I searched for the biaxial strain in the (001) plane at which the calculated minimum direct gap of TaAlPb2O6 (P4/mmm) equals 1.565 eV within 0.008 eV. All runs used PBEsol in FLEUR MaX-R8.1. I took the structures from an earlier relaxation with PBE. I could run the calculations only at the following settings: -1, -0.5, 0, +0.5 and +1 %.

A first run at 0 % resulted in 1.525 eV. Too low a value and no indication of direction led to a second run, at −1 %, which yielded 1.608 eV. A straight line through the last two runs reaches the target at about −0.48 %. The nearest available setting is −0.5 %, and it gave 1.565 eV. With this value inside the tolerance, I ended the search, having made three runs.

The runs described above are listed below in the order in which I carried them out.

\begin{tabular}{lr}
\hline
strain (\%) & minimum direct gap (eV) \\
\hline
0 & 1.525 \\
-1 & 1.608 \\
-0.5 & 1.565 \\
\hline
\end{tabular}